Our task is to find, among 11 crystals of space group P-43m, a crystal with a minimum optical phonon frequency of 64.1 cm⁻¹, within 3.0 cm⁻¹. Each candidate is calculated in turn with WC, using SIESTA. From earlier calculations we already know the mean nearest-neighbour distance of each candidate, as listed in the following table.

| candidate | mean nearest-neighbour distance (Å) |
|---|---|
| Nb4GeC3 | 2.1540 |
| VCu3Se4 | 2.3799 |
| Hg3PbTe4 | 2.8489 |
| AlIn3Sb4 | 2.7492 |
| Zn3PbTe4 | 2.7150 |
| Si4GeC3 | 2.0030 |
| Si3Bi4 | 2.7356 |
| Ta4GeC3 | 2.1466 |
| VCu3S4 | 2.2423 |
| AlIn3P4 | 2.4584 |
| VCu3Te4 | 2.5461 |

Since earlier results for crystals of space group P-43m mostly pair a larger mean nearest-neighbour distance with a lower minimum optical phonon frequency, we can use the mean nearest-neighbour distance to steer the search among these candidates. The first candidate is Si4GeC3, and the calculation gives a minimum optical phonon frequency of 198.5 cm⁻¹. As the last result is too high, we pick AlIn3Sb4, whose mean nearest-neighbour distance of 2.7492 Å is larger, and find 37.2 cm⁻¹. A straight line through the last two results puts the target at a mean nearest-neighbour distance of about 2.6248 Å. Of the crystals left, VCu3Te4 comes nearest, with 2.5461 Å, and it gives 49.6 cm⁻¹. If we draw a straight line through the last two results, the target falls at a mean nearest-neighbour distance of roughly 2.3086 Å. The closest remaining candidate is VCu3S4, at 2.2423 Å, which yields 88.2 cm⁻¹. The straight line through the two most recent results reaches the target at a mean nearest-neighbour distance of about 2.4320 Å. Choosing the nearest remaining crystal, AlIn3P4 with 2.4584 Å, we find 63.5 cm⁻¹. The result lies close enough to the target of 64.1 cm⁻¹, and this crystal is therefore the one sought.